**Finding one of the crystals that contain selenium with the wanted density**

The question for this part of the work was which of 15 crystals that contain selenium reaches a density of 7.495 g/cm³, within 0.100 g/cm³. We answered it with PET-OMAD-S calculations in UPET 0.3.1, one candidate after another. The mean atomic mass of every candidate is already known and is listed in the table below.

| candidate | structure | mean atomic mass (u) |
|---|---|---|
| CsYSe2 | R-3m | 94.94 |
| BeHg4Te4Se | R3m | 140.07 |
| Cd4Te3Se | P3m1 | 113.93 |
| Ge3Sn2Te3Se2 | Cm | 99.61 |
| Mg2SeS | R3m | 39.91 |
| TaNbSe8 | P422 | 90.56 |
| Ga4Cu2P2SeS3 | C2 | 53.59 |
| Cd5Te4Se | I4/mmm | 115.14 |
| CuSe | P4_2/mmc | 71.26 |
| TaNbW2Se8 | Cmmm | 106.11 |
| Zn3CdTe3Se | R3m | 96.29 |
| LiIn5Se8 | F-43m | 86.63 |
| Ti2Ge2SeS | P4mm | 58.67 |
| Pb6Te5Se | C2/m | 163.35 |
| Zn2AlAgSe4 | I-42m | 72.69 |

The selection was guided by the trend seen earlier for crystals that contain selenium, in which a higher mean atomic mass mostly comes with a higher density. For Ga4Cu2P2SeS3, the first candidate, the density turned out to be 4.591 g/cm³. Since the value lay below the target, the next candidate was Cd5Te4Se, which has a higher mean atomic mass of 115.14 u, and its calculation returned 7.318 g/cm³. This is too low, so we turned next to a crystal with a higher mean atomic mass, namely BeHg4Te4Se, whose mean atomic mass is 140.07 u. It gave 7.535 g/cm³. The search therefore stopped with this crystal as the one being looked for.